Finding the strain along [0001] under uniaxial stress at which TiTaCo9W (P3m1) reaches a wanted density

This search targets a density of 11.65 g/cm³ (within 0.02 g/cm³) for TiTaCo9W (P3m1), varying the strain along [0001] under uniaxial stress. All runs use PBEsol in VASP 6.6.1. Runs can be performed at -2.4, -1.2, 0, +1.2 and +2.4 %, but not at any intermediate setting.

A first run at -1.2 % gives 11.73 g/cm³. The value we have is too high, and stretching a crystal usually lowers its density. This places the next run at +1.2 %, which returns 11.56 g/cm³. A straight line through the last two runs reaches the target at about -0.1 %. The nearest available setting, 0 %, gives 11.64 g/cm³. This matches the target of 11.65 g/cm³ within the tolerance, so the search ends.